The search covers 10 crystals that contain gallium and looks for an estimated Vickers hardness of 18.5 GPa ± 0.3 GPa. Each candidate gets its own LDA calculation in VASP 6.6.1.

Earlier calculations give the bulk modulus of each candidate:

<table>
<tr><th>candidate</th><th>bulk modulus (GPa)</th></tr>
<tr><td>GaIn2P3 (Imm2)</td><td>76.3</td></tr>
<tr><td>Al4GaP5 (Imm2)</td><td>89.7</td></tr>
<tr><td>Al2GaSbAs2 (P3m1)</td><td>65.7</td></tr>
<tr><td>Ga2InAs2P (P3m1)</td><td>71.1</td></tr>
<tr><td>GaBP2 (R3m)</td><td>116.9</td></tr>
<tr><td>Al5GaN6 (P31m)</td><td>209.8</td></tr>
<tr><td>Ga4Sb2AsP (I-4)</td><td>67.7</td></tr>
<tr><td>Ga3As2P (I-4m2)</td><td>79.7</td></tr>
<tr><td>Al2GaIn3N6 (P31m)</td><td>169.6</td></tr>
<tr><td>Al3Ga3As5P (P3m1)</td><td>77.5</td></tr>
</table>

Among crystals that contain gallium, earlier results show that a higher bulk modulus mostly goes with a higher estimated Vickers hardness. This guides the choice. We start with Ga4Sb2AsP. Its estimated Vickers hardness comes out as 6.2 GPa. The result stays under the target. The next candidate, Al5GaN6, has a higher bulk modulus (209.8 GPa) and gives 18.4 GPa. The target is met by Al5GaN6, at 18.4 GPa.